The task is to find the pressure at which GaSe (P6_3/mmc) has a lattice parameter a of 3.763 Å, to within 0.002 Å, using calculations with PBE+D3(BJ) in VASP 6.6.1. Keep in mind that runs are available only at 0, 0.5, 1 and 1.5 GPa, so the answer has to be one of these values.

At 0 GPa, where we start, the calculation gives 3.770 Å.

Since the value is too high and pressure usually shortens the lattice parameters, there is no need to test settings on the other side. The next run, at 0.5 GPa, produces 3.758 Å.

The search ends without a match. The neighbouring settings 0 GPa and 0.5 GPa give results on either side of the target of 3.763 Å, but neither falls within the tolerance. The closer of the two is 0.5 GPa, with 3.758 Å, and a straight line between the two results would reach the target at about 0.29 GPa.